Goal of this search: a lattice parameter a of 7.9755 Å for Al6Cu2Rh (C2/m), with a tolerance of 0.0100 Å. The setting varied is pressure. Calculations use PBE in VASP 6.6.1. Each run must use one of the listed settings. These are 0, 5, 10 and 15 GPa.

First try: 0 GPa. This gives 8.1791 Å.
We know that pressure usually shortens the lattice parameters. The current value is too high. This points to 5 GPa as the next setting. The result is 8.0736 Å.
By a straight line through the last two points, the target lies at about 9.6 GPa. The run at 10 GPa, the nearest setting, gives 7.9807 Å.
The result matches 7.9755 Å within the tolerance. We stop here.